The task: find the pressure at which the volume per atom of CdAs2 (I4_122) comes to 23.880 Å³, within 0.100 Å³. The runs use PBEsol in VASP 6.6.1. For this search, the available settings are 0, 1.5, 3 and 4.5 GPa. Values in between cannot be calculated.

First try: 0 GPa. This gives 24.667 Å³.

Here the result is too high. It is known that pressure lowers the volume per atom. Following this, we try 1.5 GPa. It yields 23.900 Å³.

This is within the tolerance. The search ends.